## BaTiO3 (R3m): volume per atom against biaxial strain in the (0001) plane

The target is a volume per atom of 12.6 Å³ for BaTiO3 (R3m), within 0.1 Å³. The setting to vary is the biaxial strain in the (0001) plane. Each run uses PBEsol in Quantum ESPRESSO 7.5. Runs are possible only at -1, 0, +1 and +2 %.

The calculation at 0 % comes first. It gives 12.8 Å³.
At this point the value is too high. The next setting follows from a known fact: stretching a crystal usually gives it more volume. So we take -1 %. This gives 12.6 Å³.
That is close enough. The search took two runs.